At which strain along [100] under uniaxial stress does the volume per atom of ZrSiS (P4/nmm) reach 17.109 Å³, within 0.010 Å³? We answer this with PET-MAD-S 1.6 calculations in UPET. The available settings are -0.8, 0, +0.8 and +1.6 %. Runs at any other setting are not possible.

At +0.8 %, the first run gives 17.143 Å³. With the value too high, and knowing that stretching a crystal usually gives it more volume, we choose -0.8 %. This run gives 17.023 Å³. Fit a straight line to the last two points. It predicts the target at about +0.35 %. So we try 0 %, which gives 17.080 Å³. There is no setting between 0 % and +0.8 %. The target, 17.109 Å³, falls between their results, but neither is close enough. The best we can do is 0 %, which gives 17.080 Å³. If the value changed linearly between the two, it would reach the target at about +0.37 %.